I look among 14 crystals that contain magnesium for one with a maximum zone-centre phonon frequency without LO shift of 600 cm⁻¹, to within 20 cm⁻¹. Each candidate is calculated in turn with rVV10 in the unnamed plane-wave code. Table of mean nearest-neighbour distance for the candidates, taken from earlier calculations:

```
candidate	structure	mean nearest-neighbour distance (Å)
MgGe2Br6	P-3m1	2.811
MgSnS2	P4/mmm	2.810
Li2Mg	cubic Laves	2.901
MgCu2	cubic Laves	2.641
MgAl2Se4	R-3m	2.428
MgSn3O4	P4mm	2.166
MgZn2	cubic Laves	2.767
MgZn2Hg3O6	P3m1	2.062
MgI2	CdI2 type	2.953
Mg2Bi2Te5	P-3m1	2.977
MgAu	CsCl type	2.876
MgSc2Se4	R-3m	2.568
MgPb3O4	P4/mmm	2.261
MgMnBr2Cl2	C2/m	2.599
```

In earlier results for crystals that contain magnesium, mean nearest-neighbour distances and maximum zone-centre phonon frequencies without LO shift mostly move in opposite directions, a larger mean nearest-neighbour distance with a lower maximum zone-centre phonon frequency without LO shift. That guides which candidate I try.

1. First candidate: MgGe2Br6. Its maximum zone-centre phonon frequency without LO shift comes out as 289 cm⁻¹.
2. That is below the target. I move to a smaller mean nearest-neighbour distance and take MgSn3O4 (2.166 Å), which gives 594 cm⁻¹.

This is the crystal I was looking for, and the search ends after two runs.